## ZrAgTeSe (R3m): finding the pressure that gives the wanted density

For ZrAgTeSe (R3m), which pressure gives a density of 7.916 g/cm³? A result within 0.040 g/cm³ counts. We find out with PBEsol in VASP 6.6.1. Keep the available settings in mind. They are 0, 2, 4, 6 and 8 GPa, and nothing in between.

We start at 0 GPa. The result is 7.387 g/cm³. With the value too low, we look to what we know: pressure raises the density. This points to 4 GPa, which gives 7.760 g/cm³. Draw a straight line through the last two results. It hits the target near 5.7 GPa. We run at 6 GPa, the closest setting we have, and get 7.933 g/cm³. The search ends here, after three runs, since this result meets the target within the tolerance.

All the runs above are gathered in the next table. The order is the order in which they were run.

\begin{tabular}{lr}
\hline
pressure (GPa) & density (g/cm³) \\
\hline
0 & 7.387 \\
4 & 7.760 \\
6 & 7.933 \\
\hline
\end{tabular}